Determination of the strain along [001] under uniaxial stress at which In4AsN3 (P-43m) reaches a target transverse strain

Target: transverse strain of In4AsN3 (P-43m) equal to 0.27 %, tolerance 0.06 %. Variable: strain along [001] under uniaxial stress. Method: LDA. Program: CP2K 2026.2. Runs are available only at the following settings: -1.5, -0.75, +0.75 and +1.5 %.

The initial calculation at +0.75 % yields −0.29 %.
Because a crystal that is stretched in one direction usually shrinks across it, and the value obtained so far is too low, the search moves to −0.75 %. This run gives 0.30 %.
The tolerance is met. No further runs are made.